Setting the volume per atom of NaS (P6_3/mmc) by adjusting the biaxial strain in the (11-20) plane

Aim: find the biaxial strain in the (11-20) plane at which NaS (P6_3/mmc) has a volume per atom of 22.925 Å³, within 0.090 Å³, using PBE+D3 in CP2K 2026.2. Settings are limited to -3, -1.5, 0 and +3 %.

The search starts at 0 %, which gives 22.027 Å³. The value so far is too low. Since stretching a crystal usually gives it more volume, the next run uses +3 %, which gives 22.967 Å³. This meets the target of 22.925 Å³ within tolerance, and no further runs are needed. An interpolation between runs gives about +2.87 % for exactly 22.925 Å³.